At what strain along [001] under uniaxial stress does the mean nearest-neighbour distance of Ti3NbSi2Ge2 (Pmmm) reach 2.5855 Å, within 0.0010 Å? Calculations with LDA in VASP 6.6.1 answer this question. Runs are possible at -2, -1, 0, +1 and +2 % and at no other setting.

The first run, at 0 %, gives 2.5712 Å. The current value is too low. Since stretching a crystal usually moves its atoms apart, the setting should move accordingly. The next run uses +1 %. Its value is 2.5780 Å. The last two runs define a straight line. It meets the target at roughly +2.1 %, so the next run is at +2 %. The value is 2.5851 Å. This meets the target of 2.5855 Å within the tolerance. The search stops after three runs.

The following table gathers the runs just described. Their order is the order of execution.

| strain (%) | mean nearest-neighbour distance (Å) |
|---|---|
| 0 | 2.5712 |
| 1 | 2.5780 |
| 2 | 2.5851 |